Using GPAW with PBEsol, we search for the biaxial strain in the (001) plane at which the density of ZrCo2 (cubic Laves) equals 8.80 g/cm³, allowing 0.01 g/cm³. Runs can be performed at 0, +0.5, +1 and +1.5 %, but not at any intermediate setting.

A first run at +1.5 % gives 8.67 g/cm³. Because stretching a crystal usually lowers its density, a value that is too low points toward +1 %. That run gives 8.71 g/cm³. By a linear estimate the target lies near -0.12 %. The nearest setting we can use is 0 %, which gives 8.80 g/cm³. That result meets the target of 8.80 g/cm³ within the tolerance, and we stop after three runs.